Finding the right pressure for a chosen band gap in SnPbO3 (cubic perovskite)

We look for the pressure that gives SnPbO3 (cubic perovskite) a band gap of 1.821 eV, within 0.040 eV. Each run is an MS2 calculation in VASP 6.6.1. Before these calculations, the structures had been relaxed with PBE. Runs were possible at a fixed set of settings only. These were 0, 3, 6 and 9 GPa.

A first calculation at 0 GPa gives 1.583 eV. With 6 GPa, the value is 2.072 eV. This setting comes next because the first run, at one end of the range, gave a value that was too low. Only one side was left to try.

Draw a straight line through the last two points. It reaches the target near 2.9 GPa. At 3 GPa, the nearest option, the result is 1.836 eV. That meets the target of 1.821 eV, so the search is over.